## Which of the crystals of space group R-3m that contain oxygen has the wanted effective electron mass

We search 10 crystals of space group R-3m that contain oxygen for one with an effective electron mass of 0.30 mₑ. A deviation of up to 0.02 mₑ is accepted. Each candidate is calculated in turn with LDA in VASP 6.6.1.

Earlier calculations give the minimum direct gap of each candidate. The table lists them.

```
candidate   minimum direct gap (eV)
NaTlO2                          0.8
Na2CdSe2O6                      3.9
RbKGe2O3                        1.1
RbKSn2O3                        0.8
K2TaNbO6                        1.8
RbKPb2O3                        1.4
NaAlO2                          5.3
GaAgO2                          2.1
AlAuO2                          1.8
SrCdO2                          2.3
```

Within crystals of space group R-3m that contain oxygen, crystals with a larger minimum direct gap mostly show a larger effective electron mass. This comes from earlier results. It guides which candidate we try. The search begins with GaAgO2, which gives 0.36 mₑ. The value is too high. We therefore choose a crystal with a smaller minimum direct gap. That crystal is RbKPb2O3, with 1.4 eV. It gives 0.29 mₑ. This crystal meets the target within the tolerance. No further candidates are needed.